The task is to find which of 16 crystals that contain zinc has an effective hole mass of 0.340 mₑ, within 0.080 mₑ. Single-candidate runs with PBE in GPAW are used.

The minimum direct gap of each candidate, known from earlier calculations, is listed below.

<table>
<tr><th>candidate</th><th>minimum direct gap (eV)</th></tr>
<tr><td>MgZnCdO3 (Cm)</td><td>0.788</td></tr>
<tr><td>Li4Zn4AsP3 (P-43m)</td><td>1.056</td></tr>
<tr><td>ZnCd3Te2Se2 (Cmm2)</td><td>0.481</td></tr>
<tr><td>Mg2Zn4SeS5 (P3m1)</td><td>1.774</td></tr>
<tr><td>ZnGeO2 (Pmn2_1)</td><td>1.969</td></tr>
<tr><td>Ba3ZnP2O (P4/mmm)</td><td>0.603</td></tr>
<tr><td>Ca2ZnN2 (I4/mmm)</td><td>0.990</td></tr>
<tr><td>ZnTeO4 (Pnma)</td><td>1.100</td></tr>
<tr><td>Sr3ZnPtO6 (R-3c)</td><td>2.572</td></tr>
<tr><td>MgZnBeTe3 (P3m1)</td><td>1.744</td></tr>
<tr><td>ZnSiAs2 (I-42d)</td><td>0.876</td></tr>
<tr><td>ZnPb2Te2S (P3m1)</td><td>1.001</td></tr>
<tr><td>Na4Zn4AsP3 (P-43m)</td><td>0.299</td></tr>
<tr><td>Zn3GeTeSe2S (Pm)</td><td>1.316</td></tr>
<tr><td>MgZnGeO3 (P3m1)</td><td>1.156</td></tr>
<tr><td>ZnGaS2Cl (P2/m)</td><td>1.002</td></tr>
</table>

Trend for crystals that contain zinc from earlier results: larger minimum direct gap, mostly larger effective hole mass. The search follows this trend. The search begins with Mg2Zn4SeS5, for which the calculated effective hole mass is 0.648 mₑ. The result is too high. MgZnBeTe3, with a smaller minimum direct gap of 1.744 eV, follows and gives 0.317 mₑ. This meets the target within the tolerance, and the search among the crystals ends here.